To find the biaxial strain in the (010) plane at which WMo3Te8 (Pmm2) has a strain normal to the plane of 0.89 %, within 0.08 %, a series of rev-vdW-DF2 calculations was run in CP2K. Only the settings -1.6, -0.8, +0.8 and +1.6 % were available for the runs.

The first run, at −0.8 %, gives 0.42 %. At this point the result is too low. It is known that a crystal that is stretched in a plane usually gets thinner across it. This points the search toward −1.6 %, where the value is 0.84 %. Since this falls within the tolerance, the search is finished.